### Matching a desired effective electron mass within a set of crystals that contain tin

We wish to identify which of 12 crystals that contain tin comes within 0.02 mₑ of an effective electron mass of 0.09 mₑ. Each candidate is calculated separately in CP2K 2026.2 with PBE.

We start from earlier calculations, which provide the band gap of each candidate. The following table summarizes them.

| candidate | structure | band gap (eV) |
|---|---|---|
| CaHfSnPbO6 | Pmm2 | 2.85 |
| Ba3Zr2SnO9 | P-3m1 | 3.82 |
| SrZrSnPbO6 | I-4 | 3.10 |
| MgSnB2O6 | R-3 | 3.59 |
| Mg4SiSnO8 | P2/m | 3.35 |
| SnSiO4 | Ima2 | 2.25 |
| HfGeSn2O8 | P2/m | 0.98 |
| HfSn3O8 | C2/m | 1.39 |
| Ti2Sn3O10 | P4_2/mnm | 1.59 |
| ZrHfGeSnO8 | Pm | 1.62 |
| CsRb2Sn3I9 | P-3m1 | 0.41 |
| BaSn2PbO6 | P4_2/mcm | 1.09 |

Within crystals that contain tin, earlier results show that the effective electron mass is mostly larger when the band gap is larger. This observation guides the choice that follows. A first calculation is made for BaSn2PbO6. The result is 0.47 mₑ. We are above the target, so we look for a smaller band gap. The choice falls on CsRb2Sn3I9, with 0.41 eV, which gives 0.09 mₑ. Since the value lies within the tolerance, this is the crystal we set out to find. In total the search required two runs.